Screening crystals of space group F222 for a particular density

Among 9 crystals of space group F222, the search is for a crystal with a density of 5.42 g/cm³, allowing 0.06 g/cm³. Each candidate's density is computed in turn with PBEsol in Quantum ESPRESSO. For each candidate, the mean atomic mass is available in advance, as shown here.

| candidate | mean atomic mass (u) |
|---|---|
| TiNbSi2Ge2 | 57.0 |
| TiVSi2Ge2 | 50.0 |
| CdHgAs4 | 102.1 |
| Mg2CuAuSi2 | 60.9 |
| HfTiSi2Ge2 | 71.3 |
| ZrNbSi4 | 49.4 |
| TiTaSi2Ge2 | 71.7 |
| ScSnSbTe4 | 113.7 |
| HfTiSi4 | 56.4 |

Earlier results for crystals of space group F222 show that those with a higher mean atomic mass mostly also have a higher density, and this guides the choice among the candidates.

Beginning with TiTaSi2Ge2, the density is found to be 8.02 g/cm³.

With the value above the target, ZrNbSi4 is chosen for its lower mean atomic mass of 49.4 u. Its result is 5.40 g/cm³.

This is the crystal the search was meant to find, and it took two runs to reach it.